In this part I wanted to find out at which biaxial strain in its plane the minimum direct gap of WMoSe2S2 (single layer) reaches 1.57 eV, within 0.01 eV. To answer this I ran calculations with PBE in FLEUR MaX-R8.1. Before these calculations, I had relaxed the crystal structures with PBEsol. The settings available to me were -0.8, 0, +0.8 and +1.6 %, and no others.

For a starting point I chose 0 %. This gave 1.76 eV.

With the value too high and only one point so far, I needed a second run to see the trend. At +1.6 % I got 1.57 eV. Because this result is within the tolerance of the target, I did not need any further runs.